**Which of the crystals with the wurtzite structure has the elastic constant C11 we need**

Goal: find, among 9 crystals with the wurtzite structure, a crystal whose elastic constant C11 is 119.4 GPa give or take 4.0 GPa. Method: SevenNet-0, code: SevenNet 0.13.0, one crystal per run.

Earlier calculations give the formation energy for each candidate, as listed below.

| candidate | formation energy (eV/atom) |
|---|---|
| MgO | -2.647 |
| ZnSe | -0.720 |
| BeS | -1.074 |
| ZnO | -1.472 |
| AlN | -1.454 |
| BeSe | -0.812 |
| SiGe | -0.004 |
| ZnS | -0.808 |
| ZnTe | -0.493 |

Earlier results for crystals with the wurtzite structure show that those with a higher formation energy mostly have a lower elastic constant C11. We use this to guide the choice among the candidates.

Our first calculation is for ZnSe: 89.0 GPa.

That is too low, so next we take a crystal with a lower formation energy: BeS, whose formation energy is -1.074 eV/atom. It gives 173.1 GPa.

The linear estimate says a formation energy of about -0.848 eV/atom. We pick BeSe, whose formation energy of -0.812 eV/atom is the closest available, and obtain 118.9 GPa.

That is within the tolerance, so this is the crystal we were looking for.